For AlGaNiRu (P4mm), the biaxial strain in the (001) plane is sought at which the volume per atom equals 12.45 Å³ to within 0.02 Å³. The volume per atom is calculated with PBEsol using VASP. Only the settings -3, -2, -1 and 0 % were available for the calculations.

At 0 %, the result was 12.59 Å³.

The present result is too high, and because stretching a crystal usually gives it more volume, the appropriate side of the range is clear. The next run, at −2 %, returned 12.33 Å³.

The last two results, joined by a straight line, indicate roughly −1.1 %. At −1 %, the closest setting, the result was 12.46 Å³.

The target is thus met within the tolerance, and the search concludes.

The following table lists the runs in the order of their execution.

| strain (%) | volume per atom (Å³) |
|---|---|
| 0 | 12.59 |
| −2 | 12.33 |
| −1 | 12.46 |